The aim is to find the share of Si replaced by Ga that brings the lattice parameter c of PtSi (Pnma) to 5.990 Å, within a tolerance of 0.006 Å. The calculations are carried out with r2SCAN in VASP. Calculations could be carried out only at the following settings: 0, 6.25, 12.5 and 25 %.

A first calculation was made at 6.25 %. It gave 5.973 Å.
The value falls short of the target, and one run alone does not indicate the direction. A second run at 25 % gave 6.055 Å.
The last two results, joined by a straight line, indicate roughly 10.1 %. At 12.5 %, the closest setting, the result was 6.004 Å.
No available setting gives a result within the tolerance. The two settings on either side of the target of 5.990 Å are 6.25 % and 12.5 %, and the closer of them is 12.5 %, which gave 6.004 Å. Linear interpolation between their results indicates a setting of about 9.7 %.